Sulfur-doped crystals selected by their substitution energy

One by one, 11 sulfur-doped crystals are calculated with PET-OMat-S in UPET 0.3.1, with the goal of finding a substitution energy of 1.49 eV within 0.10 eV. For each candidate, the table below lists the change in volume per atom obtained in earlier calculations.

```
candidate	crystal structure	defect	change in volume (%)
TaNb3N4	P-6m2	S-doped, cell of 32 atoms	2.6
YScInN3	Cm	S-doped, cell of 24 atoms	4.5
Ta2NbC3	Immm	S-doped, cell of 30 atoms	3.1
YSc5N6	P2/m	S-doped, cell of 24 atoms	4.0
Al2Ga2PN3	P3m1	S-doped, cell of 32 atoms	0.3
TiMoP2	Imm2	S-doped, cell of 36 atoms	-0.1
CdSiAs2	I-42d	S-doped, cell of 32 atoms	-0.2
Mg4AsCl5	P-62m	S-doped, cell of 30 atoms	1.5
Al5GaAs6	Pmm2	S-doped, cell of 48 atoms	-0.4
ScAlN2	R-3m	S-doped, cell of 28 atoms	4.7
LiCrPBr	P3m1	S-doped, cell of 36 atoms	-2.3
```

Among sulfur-doped crystals, a larger change in volume per atom has mostly gone together with a higher substitution energy in earlier results, and the search makes use of this.

The search starts with S-doped TaNb3N4, whose substitution energy is found to be 2.46 eV. As the value is too high, the next candidate should have a smaller change in volume per atom. For S-doped Al2Ga2PN3, with 0.3 %, the calculation gives -0.95 eV. From a linear estimate based on the last two results, the target should lie at a change in volume per atom near 1.9 %. The nearest remaining candidate, S-doped Mg4AsCl5 at 1.5 %, gives 1.44 eV. Since this result falls within the tolerance, this is the crystal that was sought, found after three runs.